Among 11 crystals of two elements, we look for one with an elastic constant C12 of 71.7 GPa within 6.0 GPa. The elastic constant C12 is calculated for one candidate at a time with SevenNet-l3i5 in SevenNet. Previous calculations give the volume per atom of all candidates. They are shown in the following table.

| candidate | structure | volume per atom (Å³) |
|---|---|---|
| AlAg2 | I4/mmm | 17.1 |
| HfH2 | I4/mmm | 8.7 |
| Ti5Se4 | I4/m | 18.5 |
| SrCd | CsCl type | 33.9 |
| Sr3Ga | Fm-3m | 37.4 |
| V2C | CdI2 type | 11.0 |
| Fe3Pt2 | P4/mmm | 13.5 |
| NbN | rock salt | 11.0 |
| ZrNi3 | Cu3Au type | 13.2 |
| Si7Sn | P-43m | 22.0 |
| AlNi | CsCl type | 12.0 |

The choice of candidates is guided by earlier results for crystals of two elements. In these, the elastic constant C12 is mostly lower when the volume per atom is larger.

The first candidate is Sr3Ga, with an elastic constant C12 of 16.3 GPa. The result is below the target. A smaller volume per atom is chosen next: SrCd, with 33.9 Å³, which gives 14.3 GPa. The result for SrCd moved away from the target, against the rule of thumb. The volume per atom is therefore not all that counts. Since the value is too low, Si7Sn is taken next for its smaller volume per atom of 22.0 Å³. The result is 54.2 GPa. Drawing a straight line through the last two results gives a volume per atom near 16.8 Å³. AlAg2, with a volume per atom of 17.1 Å³, is the nearest candidate left and yields 97.0 GPa. A linear estimate from the last two results places the target near a volume per atom of 20.0 Å³. The closest remaining candidate is Ti5Se4, at 18.5 Å³, which gives 75.4 GPa. This value is within the tolerance. The search ends with this crystal, after five runs.